Calculations with PBE in SIESTA are used to determine the biaxial strain in the (010) plane at which the in-plane stress of ScTi3C4 (Cmmm) equals -19.293 GPa, within 2.000 GPa. Calculations are available only at the following settings: -3, -1.5, +1.5 and +3 %.

Run 1 is made at +1.5 % and gives 6.903 GPa.
It is known that more stretching needs more tensile stress. As the value was too high, the search moved to -3 %, and the result was -18.211 GPa.
The deviation from the target is within the tolerance. The search therefore ends.